# Searching crystals of three elements for a target minimum direct gap

This search goes through 15 crystals of three elements one at a time, calculating the minimum direct gap with AM05 in SIESTA 5.4.2, until one reaches 4.7 eV within 0.2 eV. The table lists the known mean atomic mass of every candidate.

\begin{tabular}{lrr}
\hline
candidate & structure & mean atomic mass (u) \\
\hline
Mg3ZnO4 & R3m & 25.29 \\
SrTiO3 & cubic perovskite & 36.70 \\
TiSiO4 & F-43m & 23.32 \\
HfWO5 & I4mm & 63.19 \\
BaClF & P4/nmm & 63.93 \\
InPbI3 & Cmcm & 140.54 \\
ZnCdTe2 & P6\_3mc & 108.25 \\
YGaN2 & R-3m & 46.66 \\
CaSiO3 & cubic perovskite & 23.23 \\
Al3Sb2As & I-4m2 & 66.56 \\
Hf3GeO8 & R3m & 61.34 \\
MgCd2Se3 & P6\_3mc & 81.01 \\
HfGe3F10 & Pmmm & 41.88 \\
ZnCO3 & R-3c & 25.08 \\
Zn2HgS3 & P3m1 & 71.25 \\
\hline
\end{tabular}

For crystals of three elements, earlier results show that a higher mean atomic mass mostly goes with a smaller minimum direct gap. The choice of candidate follows this. Starting with HfGe3F10, we obtain 2.9 eV. The result is below the target, so we moved to CaSiO3, whose mean atomic mass is lower at 23.23 u. It gives 4.6 eV. This meets the target of 4.7 eV, so it is the crystal in question.